The aim was to identify the share of P replaced by Sb at which AlBPN (P3m1) has a lattice parameter c of 5.61 Å, within 0.02 Å. To this end, r2SCAN calculations were carried out with VASP. The available settings are restricted to 0, 33.3, 66.7 and 100 %.

A first run at 0 % gave 5.30 Å. The first run was performed at an end of the range of settings and fell short of the target. The remaining candidates therefore lay on one side only, and the calculation was repeated with 66.7 %, giving 5.61 Å. Agreement within the tolerance was thereby reached after two runs, and the search was ended.